### The minimum optical phonon frequency of crystals of space group I-4m2 and the search for a target value

Which of 11 crystals of space group I-4m2 has a minimum optical phonon frequency of 152 cm⁻¹, within 5 cm⁻¹? To answer this, candidates are calculated one after another with PET-OMat-S in UPET.

Earlier calculations give the following values of bulk modulus for the candidates.

| candidate | bulk modulus (GPa) |
|---|---|
| BaCoCuAs2 | 58.26 |
| Hg5SeS4 | 47.04 |
| Si4Ge5Sn | 64.88 |
| LaMnCrGe2 | 76.58 |
| Ti2V2CN | 154.52 |
| Hf2SiSnO8 | 197.02 |
| Ni2AuPd | 170.60 |
| TaCoNiSi2 | 199.39 |
| Ge2Pb3C | 47.20 |
| Ga2BAsP2 | 89.71 |
| CoNiB2 | 274.07 |

The next candidate was chosen using a trend from earlier results for crystals of space group I-4m2: a higher bulk modulus mostly goes with a higher minimum optical phonon frequency. We start with Ge2Pb3C, which gives a minimum optical phonon frequency of 30 cm⁻¹. Because this is too low, we move to a higher bulk modulus and calculate TaCoNiSi2, whose bulk modulus is 199.39 GPa. This gives 129 cm⁻¹. Since the value is too low, the next candidate is CoNiB2, with a higher bulk modulus of 274.07 GPa. Its result is 154 cm⁻¹. This crystal is therefore the one the search was looking for.